## Finding the biaxial strain in the (001) plane that gives MnAu2 (I4/mmm) a target Fermi velocity

At which biaxial strain in the (001) plane does the Fermi velocity of MnAu2 (I4/mmm) come to 8.41 ×10⁵ m/s, within 0.04 ×10⁵ m/s? Calculations with PBEsol in VASP answer the question. A run is possible at -3, -1.5, 0, +1.5 and +3 %, and at no setting in between or beyond.

The search begins at 0 %, which gives 8.04 ×10⁵ m/s.

That is too low, and one run does not show which way to go, so a second run follows at -3 %. It gives 8.39 ×10⁵ m/s.

That matches the target of 8.41 ×10⁵ m/s within the tolerance, and the search ends after two runs.